The question is which of 13 crystals of space group Imm2 reaches a maximum zone-centre phonon frequency without LO shift of 696.7 cm⁻¹, with a tolerance of 20.0 cm⁻¹. PBEsol calculations in the unnamed plane-wave code test one candidate at a time. The known mean atomic masses of the candidates are listed below.

| candidate | mean atomic mass (u) |
|---|---|
| LuYAl2O6 | 41 |
| In2BSb3 | 101 |
| In2AuSb3 | 132 |
| ZnCdHgSe3 | 103 |
| Al2In3As5 | 77 |
| Ga5AsP3N | 53 |
| Ga5As2P3 | 59 |
| TaNbSb2 | 129 |
| Cu2GeO3 | 41 |
| Zn2CdS3 | 57 |
| CdWPb2O6 | 81 |
| BaSrZr2O6 | 50 |
| MgSn2Pb2Se5 | 107 |

The choice rests on earlier results for crystals of space group Imm2, in which a higher mean atomic mass mostly comes with a lower maximum zone-centre phonon frequency without LO shift.

BaSrZr2O6 comes first. Its maximum zone-centre phonon frequency without LO shift is 783.2 cm⁻¹. Since the value is too high, Ga5As2P3 follows, with its higher mean atomic mass of 59 u. The result is 375.7 cm⁻¹. By a straight line through the last two results, the target lies at a mean atomic mass of roughly 52 u. Next is Ga5AsP3N (53 u), with a result of 449.2 cm⁻¹. No untried candidate has a mean atomic mass between 50 u and 53 u, which is where the results so far and the search rule put the wanted crystal. The search therefore stops. Its closest result was 783.2 cm⁻¹, for BaSrZr2O6.